# Selecting one of the crystals with the wurtzite structure by its isotopically pure lattice thermal conductivity at 300 K

To find which of 10 crystals with the wurtzite structure has an isotopically pure lattice thermal conductivity at 300 K of 82 W/(m K) within 20 W/(m K), I calculated the candidates one by one with PET-OMat-S in UPET.

Earlier calculations provide the transverse speed of sound for each candidate, as listed in the following table.

| candidate | transverse speed of sound (km/s) |
|---|---|
| CdSe | 1.73 |
| ZnS | 2.95 |
| ZnO | 2.83 |
| InSb | 1.89 |
| SiC | 7.67 |
| ZnTe | 1.97 |
| BP | 7.33 |
| GaAs | 2.74 |
| InN | 2.89 |
| AlP | 4.48 |

Earlier results for crystals with the wurtzite structure show that those with a higher transverse speed of sound mostly have a higher isotopically pure lattice thermal conductivity at 300 K. I used this to guide the choice of the next candidate. The isotopically pure lattice thermal conductivity at 300 K of BP, the first candidate, is 390 W/(m K). Because this is too high, I picked ZnS next, with a lower transverse speed of sound (2.95 km/s). The calculation yields 36 W/(m K). Because this is too low, I picked AlP next, with a higher transverse speed of sound (4.48 km/s). The calculation yields 80 W/(m K). That is within the tolerance of the target, and I stopped the search at this crystal.